We look for the thickness of a film with (110) faces that brings the work function of MnNi (CsCl type) to 4.687 eV, allowing a deviation of 0.003 eV. Each run uses PBEsol in VASP. Only the settings 4.1, 6.1, 8.1 and 10.1 Å are available for the runs, so the answer has to be one of these.

We start at 6.1 Å. The result is 4.677 eV. This is too low, and a single run does not show which way to go, so a second run is made at 10.1 Å. It gives 4.707 eV. The target lies between the results at 6.1 Å and 10.1 Å, so the next run is at 8.1 Å, between the two. It gives 4.685 eV. No more runs are needed, since this result is within the tolerance of the target.